Sought: a crystal, out of 12 crystals of space group Cm, whose effective hole mass is within 0.04 mₑ of 0.49 mₑ. Method: r2SCAN. Program: GPAW 26.7.0. One candidate per run.

The candidates and their minimum direct gap, taken from earlier calculations:

| candidate | minimum direct gap (eV) |
|---|---|
| NaLiY2Se4 | 1.9 |
| In8AsP7 | 0.9 |
| Be5HgTe6 | 2.3 |
| AlGa2Sb3 | 0.7 |
| ScAl3N4 | 4.3 |
| HfSnS3O | 0.8 |
| Zn6Se5S | 1.9 |
| ScIn3N4 | 1.0 |
| Ge6Te5Se | 0.8 |
| Zn2CdHgTe4 | 0.9 |
| SnPb2Te2Se | 0.6 |
| CdHgS2 | 0.7 |

For crystals of space group Cm, earlier results indicate that the effective hole mass is mostly larger when the minimum direct gap is larger. This is used to select candidates.

The first candidate is Zn2CdHgTe4. Its effective hole mass comes out as 0.17 mₑ.

The value is below the target. The next candidate, ScIn3N4, has a larger minimum direct gap (1.0 eV) and gives 0.37 mₑ.

Too low. Moving to a larger minimum direct gap, NaLiY2Se4 (1.9 eV) is calculated next and gives 0.47 mₑ.

This crystal satisfies the tolerance for the target value 0.49 mₑ, which ends the search after three runs.